## Finding a crystal with a chosen density among crystals of three elements

The density of 9 crystals of three elements is to be calculated with RPBE in GPAW 26.7.0, one candidate at a time, until one meets 5.15 g/cm³ within 0.20 g/cm³. The following table collects the mean atomic mass, which is known in advance for all candidates.

```json
[
  {"candidate": "Al2PN", "structure": "P3m1", "mean atomic mass (u)": 24.74},
  {"candidate": "Al2SbAs", "structure": "P3m1", "mean atomic mass (u)": 62.66},
  {"candidate": "TiVC2", "structure": "P4/mmm", "mean atomic mass (u)": 30.71},
  {"candidate": "ZnCdO2", "structure": "Pmc2_1", "mean atomic mass (u)": 52.45},
  {"candidate": "HfTa3C4", "structure": "Pm-3m", "mean atomic mass (u)": 96.17},
  {"candidate": "AlIn3O6", "structure": "R3", "mean atomic mass (u)": 46.74},
  {"candidate": "ScInN2", "structure": "P3m1", "mean atomic mass (u)": 46.95},
  {"candidate": "SrHfO3", "structure": "R3m", "mean atomic mass (u)": 62.82},
  {"candidate": "PdRuGe2", "structure": "Pmn2_1", "mean atomic mass (u)": 88.19}
]
```

Earlier results for crystals of three elements show that those with a higher mean atomic mass mostly have a higher density, and this guided the choice of candidates. The search starts with ZnCdO2, for which the density is 5.83 g/cm³. The result is above the target, so ScInN2, with a lower mean atomic mass of 46.95 u, is calculated next and gives 5.01 g/cm³. Its value matches the target of 5.15 g/cm³ within the tolerance, so this crystal is the one the search was looking for.